## Matching a wanted formation energy among crystals that contain indium

To find which of 9 crystals that contain indium reaches a formation energy of −1.4362 eV/atom, to within 0.0600 eV/atom, the candidates go through PBEsol calculations in SIESTA one at a time.

The following table lists the known mean atomic mass of each candidate.

```json
[
  {"candidate": "In2AgN", "structure": "P4/mmm", "mean atomic mass (u)": 87.9},
  {"candidate": "CrIn2O4", "structure": "spinel", "mean atomic mass (u)": 49.4},
  {"candidate": "AlIn2AsP2", "structure": "Cm", "mean atomic mass (u)": 65.6},
  {"candidate": "In3SbAsN", "structure": "P3m1", "mean atomic mass (u)": 92.5},
  {"candidate": "Sc2AlInN4", "structure": "Pmmm", "mean atomic mass (u)": 36.0},
  {"candidate": "NaInO2", "structure": "P4mm", "mean atomic mass (u)": 42.5},
  {"candidate": "In2SbP", "structure": "R-3m", "mean atomic mass (u)": 95.6},
  {"candidate": "InCd2CuS4", "structure": "I-42m", "mean atomic mass (u)": 66.4},
  {"candidate": "In8CdFe", "structure": "C222", "mean atomic mass (u)": 108.7}
]
```

Within crystals that contain indium, earlier results link a higher mean atomic mass to a higher formation energy in most cases. That link steers the choice. We begin with NaInO2. Its formation energy comes out as −1.2482 eV/atom. The result lies above the target. We move to a crystal with a lower mean atomic mass, Sc2AlInN4 (36.0 u), and get −1.4800 eV/atom. That matches the target of −1.4362 eV/atom within the tolerance, so the search ends with this crystal.